### Setting the mean nearest-neighbour distance of Al5GaAs3P3 (P3m1) by adjustment of biaxial strain in the (0001) plane

For Al5GaAs3P3 (P3m1), the biaxial strain in the (0001) plane is varied until the calculated mean nearest-neighbour distance equals 2.405 Å within 0.002 Å. All runs use PET-OMat-S in UPET 0.3.1. Calculations are available only at the following settings: -2, -1, 0, +1 and +2 %.

The starting point is -2 %. The result there is 2.397 Å. At this stage the result is too low. It is known that stretching a crystal usually moves its atoms apart. The search therefore moves to 0 %, where the value is 2.413 Å. A straight line through the last two runs reaches the target at about -1.0 %. The nearest available setting is -1 %, which gives 2.405 Å. This is within the tolerance of the target, and the search ends.